## Dependence of the mean nearest-neighbour distance of Ba2ZrPbO6 (P4/mmm) on strain along [001] under uniaxial stress

This search determines the strain along [001] under uniaxial stress that brings the mean nearest-neighbour distance of Ba2ZrPbO6 (P4/mmm) to 2.265 Å (tolerance 0.001 Å). Each run is a PBEsol calculation in the unnamed plane-wave code. Runs are available only at -1, 0, +1 and +2 %.

A first calculation at 0 % yields 2.270 Å.

The result so far is too high. Since stretching a crystal usually moves its atoms apart, the next run uses −1 %, which gives 2.265 Å.

The value falls inside the tolerance, and the search ends here.